**Biaxial strain in the (001) plane and the strain normal to the plane of ZrTiSiGe (Pm)**

Calculations with PET-OMAD-S, performed in UPET 0.3.1, are used to determine the biaxial strain in the (001) plane at which ZrTiSiGe (Pm) attains a strain normal to the plane of 1.43 %, within 0.10 %. The setting can take only the values -1.5, -0.75, +0.75 and +1.5 %, and no others are available for calculation.

The initial run is made at -0.75 % and gives 0.68 %. At this stage the result was too low. It is known that a crystal that is stretched in a plane usually gets thinner across it. Accordingly, the search moved to -1.5 %, where the calculated value was 1.40 %. As this is within the tolerance of the target value, no further runs were made. The search required two runs.